Using PET-OMAD-S in UPET, we search for the biaxial strain in the (110) plane at which ZnCu2O4 (I4_1/a) has a volume per atom of 10.12 Å³, to within 0.01 Å³. Calculations are available only at -1, -0.5, 0, +0.5 and +1 %.

At −0.5 %, the first calculation yields 10.15 Å³.

The value so far is too high. Since stretching a crystal usually gives it more volume, the next run used −1 %, which gave 10.12 Å³. The target of 10.12 Å³ is thus met within the tolerance, and the search stops here.